Screening crystals of the CdI2 type for a specified c-axis Drude plasma energy

Of 12 crystals of the CdI2 type, which reaches a c-axis Drude plasma energy of 6.1 eV, within 0.2 eV? Calculations with r2SCAN in the unnamed plane-wave code answer this, one candidate at a time.

Values of the Fermi velocity, taken from earlier calculations, are listed for all candidates.

| candidate | mean Fermi velocity (×10⁵ m/s) |
|---|---|
| CaSi2 | 6.6 |
| NiTe2 | 5.5 |
| SrSi2 | 6.4 |
| TiW2 | 3.8 |
| Hf2N | 3.4 |
| Sc2C | 2.2 |
| Ta2B | 4.1 |
| AsTe2 | 9.9 |
| CdSi2 | 11.7 |
| Al2Pt | 7.6 |
| Ti2N | 2.3 |
| PtRu2 | 5.4 |

Among crystals of the CdI2 type, those with a higher Fermi velocity have mostly had a higher c-axis Drude plasma energy in earlier results, and the search uses this.

The first candidate is AsTe2, with a c-axis Drude plasma energy of 10.0 eV. Too high. Next is a crystal with a lower Fermi velocity: PtRu2, at 5.4 ×10⁵ m/s. It gives 6.2 eV. This is within the tolerance, and the search stops at this crystal after two runs.